The aim is to find the pressure at which the lattice parameter c of NiAs (NiAs type) reaches 4.908 Å, within 0.004 Å. This is determined by a series of PBEsol calculations in Quantum ESPRESSO 7.5. Within this study, a crystal can be evaluated at 0, 2, 4 and 8 GPa only.

The initial setting is 0 GPa. This gives 4.949 Å. So far the value is too high. It is known that pressure usually shortens the lattice parameters. The search therefore moves to 2 GPa, and the result is 4.930 Å. A linear estimate from the last two runs places the target near 4.3 GPa. The closest setting available is 4 GPa, which yields 4.911 Å. The result lies within the tolerance, so the search is concluded.